**Setting biaxial strain in the (100) plane for a target in-plane stress in ZrHfO4 (P-4m2)**

The question is at which biaxial strain in the (100) plane the in-plane stress of ZrHfO4 (P-4m2) reaches 6.2 GPa, within 0.9 GPa. Calculations with r2SCAN in the unnamed plane-wave code answer it. The permitted settings are -3, -1.5, +1.5 and +3 %. Runs at other settings are not possible.

Run one is at +1.5 %. It gives 3.9 GPa. The result up to now is too low. The relevant fact is that more stretching needs more tensile stress. This points toward +3 %. At +3 % the value is 6.8 GPa.

This lies within the tolerance, and the search ends. By interpolation, the value of 6.2 GPa lies at about +2.69 %.